For CaMgSi2O6 (C2/c), which strain along [010] under uniaxial stress brings the uniaxial stress to -2.0 GPa, within 0.2 GPa? We calculate it with PBE, using Quantum ESPRESSO 7.5. The available runs are at -1.5, -0.75, +0.75 and +1.5 % only.

The first calculation is at +1.5 %, and it gives 1.9 GPa. We are too high at the moment. We know that more stretching needs more tensile stress. That points to -0.75 %, which gives -1.0 GPa. Fit a straight line to the last two results and the target lands at roughly -1.53 %. At -1.5 %, the nearest setting, we get -2.0 GPa. That is inside the tolerance. No further runs are needed.